I searched 11 crystals of three elements for a band gap of 1.44 eV, allowing 0.10 eV either way, calculating one candidate at a time with revPBE+D3 in GPAW 26.7.0.

From earlier calculations I already have the formation energy of every candidate. They are listed here:

| candidate | formation energy (eV/atom) |
|---|---|
| GaSBr (Pmmn) | -0.804 |
| Cd4SeS3 (P3m1) | -0.715 |
| Cs2TeCl6 (Fm-3m) | -1.613 |
| MgGeO3 (R-3) | -2.161 |
| MgSnO2 (P4mm) | -1.718 |
| K2TeCl6 (Fm-3m) | -1.522 |
| AgBiS2 (R-3m) | -0.354 |
| AgAsS2 (R-3m) | -0.185 |
| ZnSnO2 (P4mm) | -1.079 |
| Hg4SeS3 (P3m1) | -0.136 |
| Zn4SeS3 (P3m1) | -0.866 |

For crystals of three elements, the earlier data suggest a pattern: the formation energy and the band gap mostly move in opposite directions. So when I needed a smaller band gap, I looked at candidates with a higher formation energy.

The first candidate was AgAsS2. Its band gap came out as 0.26 eV. To bring the value up, I turned to a crystal with a lower formation energy. That was Zn4SeS3, at -0.866 eV/atom, which gave 1.84 eV. The last two results place the target at a formation energy of about -0.694 eV/atom on a straight line. Nearest among the remaining crystals is Cd4SeS3 (-0.715 eV/atom), which gave 1.00 eV. A straight line through the last two results puts the target at a formation energy of about -0.794 eV/atom. Of the candidates left, GaSBr comes nearest with -0.804 eV/atom, and it gave 1.48 eV. The value is close enough to 1.44 eV, so this crystal is the one I wanted, found after four runs.